We now ask which of 9 crystals that contain germanium has a Young's modulus of 63.92 GPa, within 4.00 GPa, calculating the Young's modulus for one candidate at a time with PET-OMAD-S in UPET 0.3.1.

Each candidate's volume per atom is already available from earlier calculations, and the table below sets these values out.

```
candidate  structure  volume per atom (Å³)
SiGe4SnN8       C2/m                10.196
KNaAl2Ge2       P4mm                23.460
Be2GeSnP4        I-4                18.390
Si4Ge3Sn3       Imm2                24.821
Ba3Ge2Pb7       C2/m                31.193
Ge9Sn             Cm                23.891
SiGe2Pb        I-42d                25.778
Pd2SiGe       Pmc2_1                15.167
GeO2           I-42d                16.132
```

For crystals that contain germanium, earlier results suggest that the volume per atom and the Young's modulus tend to move in opposite directions: a larger volume per atom mostly comes with a lower Young's modulus. This helps us choose among the candidates. The search opens with SiGe4SnN8, whose calculated Young's modulus is 398.22 GPa. As the last result is too high, we pick Ba3Ge2Pb7, whose volume per atom of 31.193 Å³ is larger, and find 34.73 GPa. To raise the result, a candidate with a smaller volume per atom is selected: SiGe2Pb (25.778 Å³), giving 69.43 GPa. So the search comes to an end without finding the crystal. If the guiding rule holds, its volume per atom ought to lie between 25.778 Å³ and 31.193 Å³, and the results gathered so far agree with that, but no candidate we have not yet tried has a volume per atom in this range. The closest value we obtained was 69.43 GPa, for SiGe2Pb.